One candidate at a time, PET-MAD-S 1.6 calculations in UPET give the Young's modulus of 12 crystals of space group P31m until one reaches 109.7 GPa, within 10.0 GPa. Candidates and their volume per atom, from earlier calculations:

| candidate | volume per atom (Å³) |
|---|---|
| Al2GaB3N6 | 8.323 |
| Al6Sb3AsP2 | 25.271 |
| Mg3Zn3CdHg5S12 | 23.489 |
| Al5GaSb6 | 29.441 |
| Ta4CN | 13.529 |
| Al3GaIn2P6 | 22.104 |
| Ga2InCu3Se3S3 | 21.338 |
| Zr3Hf3C5N | 12.626 |
| Al5GaN6 | 10.577 |
| Al6Sb3As2P | 25.723 |
| Zn6Te3Se2S | 25.049 |
| Sc2AlIn3N6 | 14.233 |

In earlier results on crystals of space group P31m, volumes per atom and Young's moduli mostly move in opposite directions: a larger volume per atom, a lower Young's modulus. That guides the choice.

1. Al6Sb3AsP2 comes first, with a Young's modulus of 84.0 GPa.
2. Below target, so Zn6Te3Se2S is chosen for its smaller volume per atom of 25.049 Å³. It yields 68.2 GPa.
3. The result for Zn6Te3Se2S moved away from the target, against the rule of thumb. Volume per atom is not all that counts. To bring the value up, the next candidate has a smaller volume per atom: Al3GaIn2P6 (22.104 Å³). It returns 103.9 GPa.

With this result, the crystal sought is identified.